## Finding a target formation energy among crystals that contain niobium

Using r2SCAN in VASP, we calculate the formation energy of 13 crystals that contain niobium one by one until a value of -1.48 eV/atom, within 0.10 eV/atom, is found.

We begin from the mean nearest-neighbour distance of the candidates, taken from earlier calculations and given in the table that follows.

```
candidate,mean nearest-neighbour distance (Å)
YNbV5Sn6 (Cmm2),2.8092
TiNbC2 (R-3m),2.1976
Nb6InSn (P-4m2),2.7213
Zr2Nb2CN3 (P4mm),2.2084
Hf2Ti5NbSi8 (Pmm2),2.5952
Ca2NbBiO6 (I4/m),2.1130
Nb2PtIrW4 (Pm),2.5806
TaNb3As2N2 (Cm),2.3455
Zr3NbN4 (Imma),2.2462
Nb5Se3S (Cm),2.5890
Nb3Ni3Si2GeSn (Pm),2.3913
NbO2 (rutile),2.0274
TaNbMo6 (P4/mmm),2.7592
```

Among crystals that contain niobium, a larger mean nearest-neighbour distance mostly goes with a higher formation energy, as earlier results show. This tells us which candidates to try first.

The search opens with NbO2, which gives -2.80 eV/atom. To raise the value, the next candidate is Nb3Ni3Si2GeSn, with a larger mean nearest-neighbour distance, namely 2.3913 Å. Its result is -0.35 eV/atom. From a straight line through the two latest results, the target should be near a mean nearest-neighbour distance of 2.2235 Å. The nearest candidate left is Zr2Nb2CN3, at 2.2084 Å, with a result of -1.45 eV/atom. This is close enough to the target of -1.48 eV/atom, so this is the crystal we set out to find.